The goal is a mean nearest-neighbour distance of 1.8733 Å, within 0.0007 Å, for Ga2O3 (C2/m). The setting to adjust is the strain along [001] under uniaxial stress, and each run uses GFN1-xTB in tblite 0.8.0. The settings that can be run are -2.4, -1.2, 0, +1.2 and +2.4 %, and nothing in between.

At 0 %, the first run gives 1.8814 Å. So far the result is too high, and it is known that stretching a crystal usually moves its atoms apart. The search therefore continues with -1.2 % and obtains 1.8773 Å. From a linear estimate based on the last two runs, the target lies near -2.4 %. The closest setting we can use is -2.4 %, giving 1.8734 Å. That is close enough to 1.8733 Å to lie within the tolerance, so the search stops after three runs.